### Which share of Zr replaced by Ti gives ZrO2 (P4_2/nmc) the wanted density?

The aim is a density of 4.92 g/cm³ for ZrO2 (P4_2/nmc), within 0.08 g/cm³, by changing the share of Zr replaced by Ti. Each setting was calculated with r2SCAN, using the unnamed code. Keep in mind that we can only run the calculations at 0, 25, 50, 75 and 100 %, so the answer has to be one of those settings.

Starting at 0 %, the value is 6.04 g/cm³. Starting at an extreme setting has a useful consequence here: the value was too high, so every remaining candidate lies on the same side. The next run used 25 % and returned 5.62 g/cm³. The last two points, joined by a straight line, hit the target at about 67 %. The nearest setting to that is 75 %, which comes out at 4.89 g/cm³. That is within the tolerance, so the search stops here.